The task is to find the strain along [100] under uniaxial stress that gives Mg3ZnO4 (Imm2) a transverse strain of 0.57 %, to within 0.07 %. The transverse strain is calculated with PBEsol in SIESTA. The available runs are limited to -2, -1, +1 and +2 %.

At +2 %, the calculation yields -0.82 %.
The current value is too low. Since a crystal that is stretched in one direction usually shrinks across it, the setting should move accordingly. The next run uses +1 %. Its value is -0.40 %.
By a linear estimate, the target lies at about -1.3 %. The closest setting we can use is -1 %, which gives 0.40 %.
A further step in the same direction is needed. The run at -2 % gives 0.77 %.
Between the neighbouring settings -2 % and -1 %, the result passes the target of 0.57 %. Neither setting comes within the tolerance. The closest value belongs to -1 % and is 0.40 %. An estimate by straight-line interpolation gives about -1.5 % for the target.